Screening crystals that contain indium for a target band gap

The study searches 16 crystals that contain indium for one with a band gap of 1.3 eV, within 0.2 eV. We compute the band gap for one candidate after another, using HSE06 in the unnamed code. We take the crystal structures as relaxed with PBEsol and do not relax them again. For every candidate, we know the mean atomic mass in advance, as the table shows.

| candidate | structure | mean atomic mass (u) |
|---|---|---|
| ScGa2InO6 | R3 | 39.52 |
| In2NiF4 | I4/mmm | 52.05 |
| BaInIO2 | Cmcm | 82.21 |
| InAs | wurtzite | 94.87 |
| ScAlIn4N6 | P3m1 | 51.27 |
| Cs2InBiBr6 | Fm-3m | 106.90 |
| Ca2In2O5 | Pmm2 | 43.31 |
| Al3In3S7 | Pm | 49.99 |
| AlGa3In2As6 | Cm | 76.28 |
| LaIn2SbO6 | R32 | 58.63 |
| InSb | zinc blende | 118.29 |
| Al2In4AsP5 | Pmm2 | 61.92 |
| Al3InSbAs3 | Cm | 67.79 |
| ScAlIn4As4N2 | P3m1 | 71.58 |
| Li3InCo2O6 | C2/m | 29.12 |
| AlGaIn2N4 | P2_1 | 47.80 |

Earlier results for crystals that contain indium show that those with a higher mean atomic mass mostly have a smaller band gap. This guides the choice of candidates.

Li3InCo2O6 comes first and gives 4.2 eV. The result exceeds the target. We therefore pick AlGa3In2As6, whose mean atomic mass is higher at 76.28 u, and obtain 1.0 eV. A linear estimate from the last two results suggests a mean atomic mass of about 71.86 u. Among those left, ScAlIn4As4N2 is closest with 71.58 u. Its result is 0.0 eV. The result for ScAlIn4As4N2 moves away from the target, against the rule of thumb, so the mean atomic mass is not all that counts. The search goes on. Since the value lies below the target, we choose a lower mean atomic mass and calculate AlGaIn2N4 (47.80 u), which gives 1.9 eV. From a linear estimate, the target lies at a mean atomic mass of about 55.31 u. Among the candidates left, In2NiF4 is closest with 52.05 u, giving 3.2 eV. Contrary to the rule of thumb, In2NiF4 takes the value further from the target. The mean atomic mass alone does not decide the outcome, and we continue. Since the value lies above the target, we choose a higher mean atomic mass and calculate Al3InSbAs3 (67.79 u), which gives 1.4 eV. This crystal meets 1.3 eV, and the search concludes.